Finding the crystal among crystals that contain copper with the wanted formation energy

This search goes through 13 crystals that contain copper looking for a formation energy of -0.35 eV/atom, within 0.08 eV/atom. We run PBE+U in VASP on one candidate at a time. Below is the mean atomic mass for every candidate, known before the search starts.

| candidate | structure | mean atomic mass (u) |
|---|---|---|
| MnCuAgO3 | Pnna | 45.7 |
| Nb2MnCu2O8 | C2/c | 38.1 |
| EuNi4Cu5Sn4 | I4/mcm | 84.2 |
| FeCu2OF5 | P3_1 | 32.7 |
| Co3Cu4SbO8 | R-3m | 42.5 |
| Li8Cr2Cu3O10 | P1 | 22.2 |
| MnCu3F6 | R-3 | 36.0 |
| Eu2Cu12P7 | P-3 | 61.1 |
| MnFe2Cu3O6 | P-1 | 37.8 |
| SrGdCuSe3 | Pnma | 90.9 |
| FeCu2AgF7 | C2/c | 38.5 |
| Rb2Ni3CuF12 | R-3m | 35.5 |
| Ni2Cu3AgF12 | Cmmm | 35.8 |

Earlier results for crystals that contain copper show that those with a higher mean atomic mass mostly have a higher formation energy. We use this to guide the choice.

The search opens with EuNi4Cu5Sn4. Its formation energy is -0.15 eV/atom.

The value is too high, so we went for Eu2Cu12P7, which has a lower mean atomic mass of 61.1 u. It gives -0.30 eV/atom.

So this is the crystal we were looking for, and the search ends after two runs.